The aim was to find the biaxial strain in the (100) plane at which CaCuO2 (P4/mmm) has a product of resistivity and mean free path of 18.042 ×10⁻¹⁶ Ω m², to within 0.030 ×10⁻¹⁶ Ω m², using PBEsol calculations in the unnamed code. Calculations are available only at -1, 0, +1 and +2 %, so the answer is limited to these settings.

At +1 %, the starting point, the result is 18.473 ×10⁻¹⁶ Ω m². The value is above the target, but a single run gives no direction, so we tried 0 % next and obtained 18.256 ×10⁻¹⁶ Ω m². The last two runs, joined by a straight line, suggest roughly -1.0 %, and the nearest setting we could use, -1 %, yields 18.051 ×10⁻¹⁶ Ω m². That is close enough to the target, 18.042 ×10⁻¹⁶ Ω m², and the search stops here after three runs.